At which share of Ga replaced by Al does the density of Ga2TeS2 (I4_1md) reach 3.98 g/cm³, to within 0.05 g/cm³? We answer this with PET-OMAD-S calculations in UPET 0.3.1. Only the settings 0, 25, 50, 75 and 100 % are available for runs.

At 75 %, the first result is 3.55 g/cm³.

The result lies too low. A single run shows no direction, so we add one at 25 %, giving 4.10 g/cm³.

With the target between the results at 25 % and 75 %, we choose 50 % next and obtain 3.83 g/cm³.

The target of 3.98 g/cm³ lies between the results for 25 % and 50 %, which are neighbours among the available settings. Neither is within the tolerance, so the search ends without a match. 25 % comes closest, at 4.10 g/cm³, and linear interpolation puts the target near 36 %.